Finding the shear strain between [0001] and [1-100] at which Zn (hcp) reaches a target Fermi velocity

We look for the shear strain between [0001] and [1-100] that brings the Fermi velocity of Zn (hcp) to 13.22 ×10⁵ m/s (tolerance 0.05 ×10⁵ m/s), using PBE in GPAW. Runs are possible only at 0, +2.25, +4.5 and +6.75 %.

At +6.75 %, the first result is 13.03 ×10⁵ m/s. The first run uses the setting at one end of the range and gives a value that is too low. Only settings on one side remain, so +4.5 % comes next. It gives 13.20 ×10⁵ m/s. The result is close enough to the target of 13.22 ×10⁵ m/s. The search stops here.